The aim is to find the biaxial strain in its plane at which the band gap of Sn2SeS (single layer) equals 1.083 eV to within 0.009 eV. I use WC calculations carried out with GPAW. The structures used here had been relaxed beforehand with PBEsol, a different method. The settings available to me were 0, +0.75, +1.5 and +2.25 %, and I have no results in between.

I start at 0 % and obtain 0.914 eV. I began at an extreme of the setting range and obtained a value below the target. That left settings on one side only, and I continued with +0.75 %, which yielded 0.995 eV. From a linear estimate based on the last two runs, I expect the target near +1.56 %. I run the closest available setting, +1.5 %, and obtain 1.038 eV. Following a straight line through the last two runs, the target should lie near +2.28 %. The nearest available setting, +2.25 %, gives 1.085 eV. This is close enough to 1.083 eV to meet the tolerance, and I stopped there.